Runs with PBE in the unnamed code were carried out on Re (hcp) to find the pressure that gives a shortest interatomic distance of 2.690 Å, within 0.003 Å. Calculations can be carried out only at the following settings: -2, 0, 0.9, 2.1, 4.5, 9, 15, 22.5 and 30 GPa.

A first run was made at 0 GPa, giving 2.755 Å. With the value so far being too high, the search is moved towards 4.5 GPa, because pressure usually brings the atoms closer together. This run gives 2.744 Å. The linear estimate based on the last two runs is about 26.59 GPa. Since 30 GPa is the nearest available setting, it was chosen, giving 2.691 Å. This agrees with the target of 2.690 Å within the tolerance. The search is therefore completed, after three runs.

For reference, the runs are tabulated below in the sequence in which they were performed.

| pressure (GPa) | shortest distance (Å) |
|---|---|
| 0 | 2.755 |
| 4.5 | 2.744 |
| 30 | 2.691 |